Worked exercise: using PBEsol in GPAW, determine the pressure for which the density of Nb2C (CdI2 type) equals 8.350 g/cm³ to within 0.020 g/cm³. We are restricted to the settings 0, 3, 6 and 12 GPa, since runs are possible at these and at no others.

Starting at 0 GPa, the result is 7.962 g/cm³. As the current value is too low and pressure raises the density, the search moves to 6 GPa. This gives 8.159 g/cm³. A linear estimate from the last two runs puts the target at roughly 11.8 GPa. The nearest setting we can use is 12 GPa, and there the result is 8.342 g/cm³. The value is now close enough to 8.350 g/cm³, and no further runs are needed.